# Crystals that contain antimony: selection by effective hole mass

Task: find which of 12 crystals that contain antimony has an effective hole mass of 0.146 mₑ, within 0.020 mₑ. Effective hole mass calculated one candidate at a time with rev-vdW-DF2 in VASP.

Earlier calculations give the following band gap for the candidates.

| candidate | structure | band gap (eV) |
|---|---|---|
| Y2GeSb2Te7 | P3m1 | 0.52 |
| GeBi3SbTe7 | P3m1 | 0.32 |
| GeBi2Sb2I2 | R-3m | 0.30 |
| GeBi3SbS7 | P3m1 | 0.52 |
| AlSbO3 | P4mm | 1.12 |
| BiSbTe2Se | R3m | 0.31 |
| InSbSe | Pm | 0.71 |
| ScSb3Te2Se4 | Cm | 0.50 |
| Ge2Bi3SbTe8 | Pm | 0.44 |
| TaSn2SbO6 | Amm2 | 1.24 |
| BiSbTeSe2 | R3m | 0.35 |
| Sc3SbTe4Se2 | Pm | 0.52 |

Guide for the search: in earlier results for crystals that contain antimony, effective hole mass mostly rises with band gap, a larger band gap going with a larger effective hole mass. Began with GeBi3SbTe7, which gives 0.071 mₑ. This is too low, so the next candidate has a larger band gap: BiSbTeSe2, with 0.35 eV. It gives 0.152 mₑ. That meets the target of 0.146 mₑ, so this crystal is the one looked for. Stopped after two runs.